In this section I try to find which of 13 films with (11-20) faces that contain sulfur has a surface energy of 0.987 J/m² to within 0.030 J/m², calculating the surface energy of one candidate after another with PBEsol in GPAW.

For each of the candidates, the mean nearest-neighbour distance had already been calculated previously, and the values are listed below.

<table>
<tr><th>candidate</th><th>crystal structure</th><th>film</th><th>mean nearest-neighbour distance (Å)</th></tr>
<tr><td>La2SO2(11-20)</td><td>P-3m1</td><td>6.0 Å</td><td>2.4212</td></tr>
<tr><td>Cd2TeS(11-20)</td><td>R3m</td><td>4.4 Å</td><td>2.5233</td></tr>
<tr><td>ZnHgS2(11-20)</td><td>P3m1</td><td>3.9 Å</td><td>2.2967</td></tr>
<tr><td>LiNbS3(11-20)</td><td>R-3</td><td>6.1 Å</td><td>2.3280</td></tr>
<tr><td>ZnSiCS(11-20)</td><td>R3m</td><td>8.2 Å</td><td>1.9714</td></tr>
<tr><td>LiAlS2(11-20)</td><td>P3m1</td><td>5.6 Å</td><td>2.2738</td></tr>
<tr><td>LiInS2(11-20)</td><td>R3m</td><td>5.6 Å</td><td>2.4325</td></tr>
<tr><td>Ge3TeSeS(11-20)</td><td>P3m1</td><td>4.0 Å</td><td>2.5255</td></tr>
<tr><td>CdHgTeS(11-20)</td><td>P3m1</td><td>8.7 Å</td><td>2.5631</td></tr>
<tr><td>Zn3BeSeS3(11-20)</td><td>P3m1</td><td>5.6 Å</td><td>2.2078</td></tr>
<tr><td>Al2CS(11-20)</td><td>P3m1</td><td>8.6 Å</td><td>2.0045</td></tr>
<tr><td>MgZn3S4(11-20)</td><td>P3m1</td><td>9.6 Å</td><td>2.2974</td></tr>
<tr><td>Ge2SnSe2S(11-20)</td><td>P3m1</td><td>4.0 Å</td><td>2.5274</td></tr>
</table>

Earlier results for films with (11-20) faces that contain sulfur show that those with a larger mean nearest-neighbour distance mostly have a lower surface energy, and this trend was used to guide the choice of candidates.

I started with ZnHgS2(11-20), and its surface energy comes out as 0.241 J/m².

Because the last result is too low, ZnSiCS(11-20) was taken next, as its mean nearest-neighbour distance of 1.9714 Å is smaller, and the calculation gives 0.992 J/m².

That is within the tolerance, which identifies this crystal as the one being searched for.